Here the search runs over crystals, not settings: 9 films that contain gallium, each calculated in turn with PW91 in SIESTA 5.4.2, until one has an ionisation energy of 5.2 eV within 0.1 eV. The structures themselves were relaxed with PBE, not with the method used for the values. Each candidate's band gap is known from earlier calculations and is shown below.

```json
[
  {"candidate": "GaInP2(11-20)", "crystal structure": "R3m", "film": "6.1 Å", "band gap (eV)": 0.6},
  {"candidate": "GaSb(110)", "crystal structure": "zinc blende", "film": "6.6 Å", "band gap (eV)": 0.2},
  {"candidate": "Sc2GaN3(10-10)", "crystal structure": "P-3m1", "film": "8.2 Å", "band gap (eV)": 0.8},
  {"candidate": "Ga3AsP2(110)", "crystal structure": "–", "film": "12 Å, As at the surface", "band gap (eV)": 1.1},
  {"candidate": "Al3GaInAs5(11-20)", "crystal structure": "R3m", "film": "8.2 Å", "band gap (eV)": 1.2},
  {"candidate": "AlGa2As3(010)", "crystal structure": "Imm2", "film": "12.2 Å", "band gap (eV)": 1.0},
  {"candidate": "Sc3Al2GaN6(11-20)", "crystal structure": "–", "film": "9 Å, Ga at the surface", "band gap (eV)": 1.0},
  {"candidate": "AlGa2SbP2(11-20)", "crystal structure": "P3m1", "film": "8.1 Å", "band gap (eV)": 1.0},
  {"candidate": "Li3Al2GaO6(10-10)", "crystal structure": "P31m", "film": "13.9 Å", "band gap (eV)": 1.7}
]
```

Earlier results for films that contain gallium show that those with a larger band gap mostly have a higher ionisation energy. We use this to guide the choice.

The first candidate is AlGa2As3(010), with an ionisation energy of 5.0 eV.

That is too low, so the next crystal should have a larger band gap: Ga3AsP2(110), with 1.1 eV. It gives 5.0 eV.

The result is below the target, so we move to a larger band gap. The crystal Al3GaInAs5(11-20), at 1.2 eV, gives 5.2 eV.

This crystal meets the target within the tolerance, and the search ends after three runs.